## Search over strain along [100] under uniaxial stress for a given uniaxial stress of TiTaWMo (Pmmn)

For TiTaWMo (Pmmn), we look for the strain along [100] under uniaxial stress at which the uniaxial stress equals −3.49 GPa within a tolerance of 0.60 GPa. The answer is found by running EAM calculations in LAMMPS at several settings. The settings available for runs are -3, -1.5, +1.5 and +3 %, and each run uses exactly one of them.

At +1.5 %, the starting point, the calculation yields 2.90 GPa.

The result up to here was too high. Given that more stretching needs more tensile stress, the appropriate next setting was −1.5 %, and it gave −3.08 GPa. The result falls within the tolerance around the target −3.49 GPa, which ended the search after two runs.